Searching among crystals of space group P3m1 for a given shear modulus

The search looks among 10 crystals of space group P3m1 for one with a shear modulus of 142.65 GPa, to within 0.40 GPa. Candidates are calculated one after the other with MACE-MPA-0+D3(BJ) in MACE. For each candidate, the volume per atom is already known from earlier calculations:

| candidate | volume per atom (Å³) |
|---|---|
| Ga8Te3Se3S2 | 25.89 |
| BiPTe2 | 28.23 |
| PtSnS4 | 20.61 |
| Si7SnC8 | 11.00 |
| Hf2Se3S | 23.33 |
| Zn3Cd3Se5S | 25.16 |
| Li4I3Cl | 28.11 |
| Al3Ga5Se8 | 24.74 |
| BiAsTe2 | 29.74 |
| BiSbTe2 | 33.24 |

For crystals of space group P3m1, earlier results suggest that the shear modulus is mostly lower where the volume per atom is larger. The choice of candidates follows this trend.

The first candidate is Hf2Se3S, with a shear modulus of 24.80 GPa. The result is below the target. The next candidate, Si7SnC8, has a smaller volume per atom of 11.00 Å³ and gives 142.46 GPa. With this result the target is met, and the search among the crystals is complete.